MoAsBr (R3m): finding the right pressure for a target mean nearest-neighbour distance

Task: tune the pressure until MoAsBr (R3m) has a mean nearest-neighbour distance of 2.5642 Å, within 0.0005 Å. All runs are r2SCAN+rVV10 in VASP 6.6.1. The available settings are limited to 0, 0.5, 1 and 2 GPa, and the answer must be sought among these.

The first run, at 0 GPa, gives 2.5695 Å.
With the value too high and knowing that pressure usually brings the atoms closer together, we step over to 1 GPa. That run gives 2.5642 Å.
That matches 2.5642 Å within the tolerance. Search finished.